**Search over biaxial strain in the (001) plane for a target mean nearest-neighbour distance of CoSi2 (fluorite)**

For CoSi2 (fluorite), the question was at which biaxial strain in the (001) plane its mean nearest-neighbour distance would equal 2.2943 Å, within 0.0007 Å. It was answered with PBEsol calculations run in the unnamed plane-wave code. The calculations could be set up only at the following settings: -1.6, -0.8, 0, +0.8 and +1.6 %.

The search began at +0.8 %, which gave 2.3051 Å. The last value was too high. The next setting, 0 %, was taken from the side indicated by the fact that stretching a crystal usually moves its atoms apart, and the run gave 2.3003 Å.

A straight line through the last two runs reached the target at about -1.00 %. The nearest available setting was -0.8 %, which gave 2.2963 Å. Still short of the target, the search went further in the same direction, to -1.6 %. The value there was 2.2927 Å. The search ended without a match. Settings -1.6 % and -0.8 % are neighbours, and their results bracketed 2.2943 Å, yet both fell outside the tolerance. -1.6 % came closest at 2.2927 Å, and linear interpolation placed the target near -1.24 %.